Adjusting the biaxial strain in the (0001) plane to set the volume per atom of AlGaIn2O6 (P-6m2)

The search concerned AlGaIn2O6 (P-6m2): at which biaxial strain in the (0001) plane would its volume per atom be 11.629 Å³, within 0.010 Å³? It was carried out with MACE-MPA-0 in MACE 0.3.16. Calculations could be performed at -0.5, 0, +0.5 and +1 %, and at these settings alone.

The search began at +0.5 %, where the value came out at 11.694 Å³. So far the result had been too high. It is known that stretching a crystal usually gives it more volume. The search therefore moved to -0.5 %, and this gave 11.561 Å³.

The last two runs, joined by a straight line, pointed to about +0.01 %. The next run was therefore made at 0 %, the nearest setting available, and gave 11.628 Å³. This lay within the tolerance of the target, and the search ended there after three runs.